The question here is at which biaxial strain in the (100) plane the density of HfAg5Sn2 (Pmm2) reaches 9.968 g/cm³, within 0.020 g/cm³. Calculations with r2SCAN in VASP 6.6.1 are used to answer it. Calculations are available only at the following settings: -1, 0, +1 and +2 %.

A first calculation at 0 % yields 10.193 g/cm³. With the result too high, we can rely on a simple physical fact: stretching a crystal usually lowers its density. The setting that this suggests next is +1 %, and it gives 10.087 g/cm³. A linear estimate from the last two points puts the target near +2.1 %, so we run at +2 %, the closest setting, and obtain 9.981 g/cm³. With that, the target is met within the tolerance, and the search ends.